This memo tracks a search: for Mg3N2O8 (P2_1/c), what strain along [001] under uniaxial stress brings the transverse strain to −0.357 % within 0.030 %? Each run uses PET-OMAD-S in UPET. For this study, runs are limited to -2, -1, +1 and +2 %, with nothing in between.

First up is −2 %, giving 0.239 %. So far the result is too high. We know that a crystal that is stretched in one direction usually shrinks across it, so that points to −1 % as the next setting. It gives 0.141 %. Right direction, not enough distance. The next run is further on, at +2 %, and gives −0.376 %. The search ends here, since this is within the tolerance. Total: three runs.

The table below lists every run from this memo in the order it was carried out.

```json
[
  {"strain (%)": -2, "transverse strain (%)": 0.239},
  {"strain (%)": -1, "transverse strain (%)": 0.141},
  {"strain (%)": 2, "transverse strain (%)": -0.376}
]
```